Determination of the share of Te replaced by Se at which Bi2Te2S (R-3m) reaches a target volume per atom

The question is at which share of Te replaced by Se the volume per atom of Bi2Te2S (R-3m) equals 28.346 Å³, to within 0.200 Å³. It is answered by rev-vdW-DF2 calculations carried out in VASP. Runs are available only at the following settings: 0, 25, 50, 75 and 100 %.

Run 1, at 75 %: 28.930 Å³.
The value is too high, and the direction of change is not yet known. A second run at 25 % gives 30.800 Å³.
A straight line through the last two runs reaches the target at about 91 %. The nearest available setting is 100 %, which gives 27.921 Å³.
The search ends without a setting that satisfies the tolerance. Adjacent settings 75 % and 100 % bracket the target of 28.346 Å³, but both miss it by more than the tolerance. 100 % comes closest, with 27.921 Å³. By linear interpolation, the target would be reached at about 89 %.